## MgZnGeSb2 (P-6m2): choosing the pressure to reach a target lattice parameter a

For MgZnGeSb2 (P-6m2), we search for the pressure that brings the lattice parameter a to 4.253 Å within 0.002 Å. Each run is a WC calculation in SIESTA. For this question the available settings are 0, 0.5, 1 and 1.5 GPa. Intermediate values cannot be run.

The search begins at 0 GPa, with a result of 4.280 Å.
The result so far is too high, and pressure usually shortens the lattice parameters. On that basis the search continues with 1 GPa, which returns 4.252 Å.
With this result inside the tolerance, the search is complete. It took two runs in total.